The biaxial strain in the (0001) plane at which ScInN2 (R3m) reaches the volume per atom I was after

My question here is simple: what biaxial strain in the (0001) plane brings the volume per atom of ScInN2 (R3m) to 14.65 Å³, give or take 0.03 Å³? To find out, I ran PBEsol calculations in Quantum ESPRESSO 7.5. The settings available to me were limited to -1.6, -0.8, 0, +0.8 and +1.6 %.

I began with 0 %, which gives 14.81 Å³. So far the value was too high. It is well established that stretching a crystal usually gives it more volume, so the next setting to try was -1.6 %, and it gave 14.52 Å³.

A straight line through the last two runs reaches the target at about -0.88 %. The nearest setting available is -0.8 %, and it gives 14.67 Å³. This is within the tolerance, so the search is over.

I have gathered all of these runs in the table that follows, listed in the order I ran them.

```
strain (%)  volume per atom (Å³)
0                          14.81
-1.6                       14.52
-0.8                       14.67
```